Calculations with HSE06 in VASP 6.6.1 are used to answer one question: at which pressure does Ag (bcc) reach a mean nearest-neighbour distance of 2.787 Å, within 0.004 Å? Only a fixed set of settings can be run: 0, 2.5, 5, 7.5 and 10 GPa.

A first calculation at 0 GPa gives 2.856 Å. Here the result is too high. Since pressure usually brings the atoms closer together, we can tell where to look rather than guess. The next run uses 5 GPa, and it yields 2.808 Å. A linear estimate from the last two runs puts the target at about 7.2 GPa. The closest setting we can use is 7.5 GPa, and it gives 2.788 Å. We are now within the tolerance, and the search is complete.